Using RPBE in SIESTA 5.4.2, we calculate the maximum zone-centre phonon frequency without LO shift of 10 crystals of two elements one at a time until we find one that reaches 214 cm⁻¹ within 10 cm⁻¹. Before starting, we list the bulk modulus of each candidate, which is known from earlier calculations.

```
candidate           bulk modulus (GPa)
Al2Ni (Immm)                     130.7
NiSi2 (fluorite)                 133.6
CdTe (zinc blende)                28.3
CaHg5 (P6/mmm)                    40.6
HfN (rock salt)                  261.6
CdS (zinc blende)                 45.5
FeCo (CsCl type)                 163.6
GaAs (zinc blende)                60.5
CoAg (WC type)                   111.5
Al2Co (I4/mmm)                   143.5
```

For crystals of two elements, earlier results suggest that the bulk modulus and the maximum zone-centre phonon frequency without LO shift tend to rise together: a higher bulk modulus mostly comes with a higher maximum zone-centre phonon frequency without LO shift. This helps us choose among the candidates.

For the first candidate, GaAs, the maximum zone-centre phonon frequency without LO shift comes to 248 cm⁻¹.

As the last result is too high, we pick CdS, whose bulk modulus of 45.5 GPa is lower, and find 208 cm⁻¹.

This crystal thus meets the target of 214 cm⁻¹ within the tolerance, and the search is complete after two runs.